### Identifying a crystal with a chosen mean nearest-neighbour distance among crystals that contain indium

Which of 14 crystals that contain indium has a mean nearest-neighbour distance of 2.2554 Å, within 0.0500 Å? We calculate the mean nearest-neighbour distance one candidate at a time with rVV10 in the unnamed plane-wave code. Known values of mean atomic mass for the candidates are as follows.

```
candidate    structure  mean atomic mass (u)
InB5PN5           P3m1                  22.5
InGe2SbSe5        P3m1                  86.3
In2GeTe4           R3m                 116.1
Ga3InGeTe7        P3m1                 107.5
InB3N4           P-6m2                  25.4
InGeSbTe4          R3m                 117.1
In8WSe6S          P3m1                 100.5
InSe             P-6m2                  96.9
In2CuO4         spinel                  51.0
InSbTe2Se          R3m                 114.2
GaInSeS2        Cmc2_1                  65.5
GaInTe2Se          R3m                 103.7
In5SbTe7Se2       P3m1                 116.5
AlInP2          P4/mmm                  50.9
```

Among crystals that contain indium, previous calculations indicate that those with a higher mean atomic mass tend to have a larger mean nearest-neighbour distance. The search uses this trend.

For In5SbTe7Se2, the first candidate, the mean nearest-neighbour distance comes out as 2.9729 Å.

This is too high, so a crystal with a lower mean atomic mass follows: GaInSeS2, with 65.5 u. It gives 2.3984 Å.

The last two results, joined by a straight line, point to a mean atomic mass of roughly 52.8 u. In2CuO4, with 51.0 u, is nearest among those left and returns 2.0975 Å.

Within the candidate set, the search yields no hit. The expected mean atomic mass of the wanted crystal, inferred from the results and the guiding rule, lies between 51.0 u and 65.5 u. No untried candidate falls in this range. The closest computed value is 2.3984 Å, for GaInSeS2.